Find the pressure for which the mean nearest-neighbour distance of Zn3HgS4 (Pm) is 2.3442 Å, to within 0.0030 Å. The mean nearest-neighbour distance comes from PET-MAD-S 1.6+D3(BJ) calculations in UPET 0.3.1. The available settings are 0, 1.5, 3, 4.5 and 6 GPa. There are no runs at any other setting.

First run, at 4.5 GPa: 2.3035 Å. Current value: too low. The physics says that pressure usually brings the atoms closer together, so the next setting is 3 GPa, and it yields 2.3166 Å.

Draw a straight line through the last two points: it hits the target near −0.2 GPa. We take 0 GPa, the closest setting, and get 2.3460 Å. Inside the tolerance. The search finishes after three runs.